We sought the strain along [11-20] under uniaxial stress at which Se (P3_121) had a minimum direct gap of 1.376 eV, within 0.005 eV, and answered the question with MS2 in GPAW. The atomic positions and cells had been relaxed with r2SCAN+D3(BJ) before the present calculations were made. Only the settings 0, +1.5, +3 and +4.5 % were open to calculation.

Starting at 0 %, the calculation gave 1.368 eV. A value that was too low came from the first run, which had used the outermost setting. This left settings on a single side, and the run with +3 % that came next gave 1.425 eV.

Because the target fell between the results obtained at 0 % and +3 %, the following run was made at +1.5 %. It gave 1.392 eV. The results for 0 % and +1.5 %, two neighbouring settings, bracketed the target of 1.376 eV without either lying within the tolerance, so no setting was found. The closest result, 1.368 eV, came from 0 %. A linear estimate put the crossing at about +0.5 %.